Screening crystals of space group Im-3m for a wanted value of formation energy

Question: which of these 13 crystals of space group Im-3m reaches a formation energy of −2.97 eV/atom, within 0.10 eV/atom? I answer it by calculating candidates one by one with PBE+U in VASP. Earlier calculations give the volume per atom of each candidate, as listed below.

```
candidate     volume per atom (Å³)
Gd4MgGa12                     20.2
Eu4Ga12Pd                     20.9
Na4MgFe3F12                   13.6
Gd4RhIr6Ge6                   17.9
Gd3Cd6Ag2                     24.2
Gd4Ga6Ir7                     17.9
Gd6Hg4PdRh12                  19.7
Eu3Ni6Au2                     17.8
Eu3Al2Ru6                     18.5
Cr3BiF12                      16.9
Gd4Co7Ge6                     16.2
Eu4Ga12Ni                     20.5
Eu4Rh6RuSi6                   17.8
```

Among crystals of space group Im-3m, a larger volume per atom has mostly gone with a higher formation energy in earlier results, and this guides my choice.

I start with Eu3Ni6Au2, whose formation energy comes out as −0.17 eV/atom.

Too high. I move to a smaller volume per atom and choose Na4MgFe3F12 (13.6 Å³), which gives −2.87 eV/atom.

That matches the target of −2.97 eV/atom within the tolerance, so I stop here.